Searching among crystals of space group Pm for a target minimum direct gap

The question is which of 12 crystals of space group Pm reaches a minimum direct gap of 1.1 eV, to within 0.2 eV. Each candidate is calculated in turn using HSE06 in VASP. All structures used here had first been relaxed with r2SCAN. Below, the table lists the mean atomic mass of each candidate, which is already known.

```
candidate   mean atomic mass (u)
Al7GaP8                     31.6
In6As5P                     91.2
Sc2Al3B3N8                  19.7
Nb2VSbO10                   37.0
Si7Ge                       33.7
Si5GeN8                     23.2
Nb2VPO10                    30.6
ZnCd3SeS3                   72.2
Ga2InBAs4                   70.6
Zr2HfSiO8                   43.1
ZrSi2GeO8                   29.0
GaInAsP                     72.6
```

For crystals of space group Pm, earlier results show that a higher mean atomic mass mostly goes with a smaller minimum direct gap, and the choice of candidates followed this trend.

We start with Nb2VPO10, which gives a minimum direct gap of 2.4 eV. Since the value is too high, the next candidate is Zr2HfSiO8, with a higher mean atomic mass of 43.1 u. Its result is 4.5 eV. Against the rule of thumb, Zr2HfSiO8 gives a result further from the target. The mean atomic mass alone therefore does not decide the outcome, and the search goes on. Since the value is too high, the next candidate is In6As5P, with a higher mean atomic mass of 91.2 u. Its result is 0.5 eV. Since the value is too low, the next candidate is GaInAsP, with a lower mean atomic mass of 72.6 u. Its result is 1.1 eV. This is within the tolerance, and the search ended after four runs with this crystal.